The task here is to find, among 10 crystals of space group P3m1, a crystal whose minimum direct gap is 0.944 eV within 0.030 eV. Each candidate is calculated in turn with LDA in PySCF. The atomic positions and cell shapes had already been relaxed with r2SCAN+D3(BJ) before the present calculations. The table below gives the mean atomic mass of each candidate, which is known beforehand.

```
candidate   mean atomic mass (u)
Pt4SeS7                    90.31
ScInSe3                    79.34
W4Se5S3                   102.20
ScInS3                     51.19
W3MoSeS7                   79.24
ScInTe3                   108.52
W2TeSeS2                  106.40
W2Mo2SeS7                  71.91
HfSnSe3S                   94.36
W2Mo2Se3S5                 79.73
```

Among crystals of space group P3m1, a higher mean atomic mass mostly goes with a smaller minimum direct gap, as earlier results show. This tells us which candidates to try first.

1. The search opens with ScInTe3, which gives 0.508 eV.
2. We are below the target, so a crystal with a lower mean atomic mass comes next. For W2Mo2Se3S5, with 79.73 u, the value is 0.922 eV.

This value lies within the tolerance of the target, so this crystal is the one we were looking for.